**Selecting among crystals that contain selenium by band gap**

To find a crystal among 13 crystals that contain selenium with a band gap of 0.79 eV to within 0.04 eV, sequential vdW-DF-cx calculations were carried out in Quantum ESPRESSO 7.5. The geometries were taken from an earlier relaxation with PBEsol. The mean atomic mass, already known for every candidate, is listed in the following table.

```
candidate    structure  mean atomic mass (u)
Mg2TeSe         Pmn2_1                 63.80
PtSe         NiAs type                137.03
Cd2TeSe         Pmn2_1                107.85
ZnCd3Te2SeS         Pm                 96.11
Cd5SeS4             Cm                 76.93
Ge5TeSe2S2        R-3m                 71.28
Pb5TeSe2S2        R-3m                138.57
Zn2HgSe3          Immm                 94.71
ZnCd3Se3S         Amm2                 83.95
Hg5SeS4             Cm                121.02
Zn2TeSe         Pmn2_1                 84.33
Zn2CdSe2S         P3m1                 72.20
Bi2SeO2         I4/mmm                105.79
```

Earlier results for crystals that contain selenium showed that those with a higher mean atomic mass mostly had a smaller band gap. This trend guided the choice of candidates. The search started with Cd2TeSe and obtained 0.32 eV. This result was too low, so a crystal with a lower mean atomic mass was taken next: Zn2TeSe, with 84.33 u, gave 0.79 eV. This value fell within the tolerance, so the crystal was accepted and the search was concluded.